The question is which thickness of a film with (001) faces brings the work function of ZrC (rock salt) to 4.098 eV, within 0.010 eV. Calculations with PBEsol in VASP answer it. The geometries are PBE-relaxed. The available settings are 4.7, 9.4, 14.1 and 18.8 Å. No others can be run.

The search starts at 14.1 Å. The result is 4.066 eV.

The value is too low, and one run gives no direction. So the next run is at 18.8 Å. It gives 4.103 eV.

This matches the target within the tolerance. The search ends here.